The question was at which share of Cu replaced by Au the Debye temperature of Mn3Cu3Sn2 (Amm2) would reach 201.6 K, within 7.0 K. Calculations with MACE-MPA-0 in MACE were used to answer it. Calculations could be performed at 0, 33.3, 66.7 and 100 %, and at these settings alone.

At 0 %, the first calculation yielded 290.9 K.

The first run used the extreme setting at one end of the available range, and its value was already too high. Only settings on one side of it could therefore bring the value down, and the next run used 66.7 %, which gave 201.5 K. It fell within the tolerance, so the search stopped at this point.